Which of the crystals that contain tantalum has the wanted elastic constant C44

We look for a crystal with an elastic constant C44 of 41.0 GPa within 6.0 GPa among 12 crystals that contain tantalum. Each candidate gets its own PBEsol calculation in the unnamed code.

We start from the formation energy of the candidates, which earlier calculations provide and the following table shows.

\begin{tabular}{lrr}
\hline
candidate & structure & formation energy (eV/atom) \\
\hline
ZrTaCu2 & P-6m2 & 0.235 \\
TiTaSi2 & P-6m2 & -0.458 \\
Ta2GaC & R3m & -0.590 \\
Ta2NbCN2 & P3m1 & -1.001 \\
TaMoN2 & P-6 & -0.896 \\
TaNbS8 & P422 & -0.681 \\
TaWGe4 & P4/mmm & -0.161 \\
TaWMoN3 & P3m1 & -0.686 \\
TaWGe & I4mm & 0.007 \\
Ta8W & I4/mmm & -0.016 \\
TaWMoP3 & R3 & -0.754 \\
TaAlCu2 & P4/mmm & -0.117 \\
\hline
\end{tabular}

To choose candidates, we use a trend from earlier results: among crystals that contain tantalum, a higher formation energy mostly comes with a lower elastic constant C44.

TaWGe4 comes first. Its elastic constant C44 is 171.3 GPa.

That is too high, so we take a crystal with a higher formation energy: TaWGe, with 0.007 eV/atom. It gives 59.9 GPa.

The result exceeds the target. Next comes ZrTaCu2, whose formation energy is higher at 0.235 eV/atom, and it yields 45.4 GPa.

The result satisfies the target 41.0 GPa, so the search ends here. It takes three runs.